The aim is to find, among 8 sheets that contain indium, one with an ionisation energy of 5.74 eV (tolerance 0.02 eV). Each candidate is calculated in turn with r2SCAN+rVV10 in VASP. Relaxation of the structures was done earlier with r2SCAN+D3(BJ). Each candidate's band gap, from earlier calculations:

| candidate | form | band gap (eV) |
|---|---|---|
| Ga2In4TeSe5 | single layer | 1.501 |
| InTeI | 2 layers | 1.531 |
| InS | 3 layers | 1.639 |
| In2SeS | single layer | 2.154 |
| InSe | single layer | 2.027 |
| In2TeSe | single layer | 1.801 |
| GaInSe2 | 2 layers | 1.530 |
| Ga5InTe6 | 2 layers | 1.234 |

The choice is guided by earlier results for sheets that contain indium: where the band gap is larger, the ionisation energy is mostly higher.

1. Starting with InTeI, the ionisation energy comes out as 6.09 eV.
2. Since the value is too high, we pick Ga5InTe6 with its smaller band gap (1.234 eV) and obtain 5.15 eV.
3. The last two results, joined by a straight line, suggest a band gap of roughly 1.420 eV. The remaining candidate nearest to it, Ga2In4TeSe5 at 1.501 eV, yields 5.75 eV.

The result is within tolerance, so this is the crystal sought, and the search ends after three runs.